### Finding the pressure that gives ZrHf (WC type) a chosen mean nearest-neighbour distance

This section finds the pressure at which ZrHf (WC type) has a mean nearest-neighbour distance of 3.1513 Å, within 0.0020 Å. The runs use PBE in Quantum ESPRESSO. Values can be obtained at 0, 1.5, 3 and 4.5 GPa, but not in between.

The first run, at 0 GPa, gives 3.1646 Å.

The result so far is too high. Since pressure usually brings the atoms closer together, the next setting is 1.5 GPa. It gives 3.1505 Å. This lies close enough to the target of 3.1513 Å. The search stops after two runs.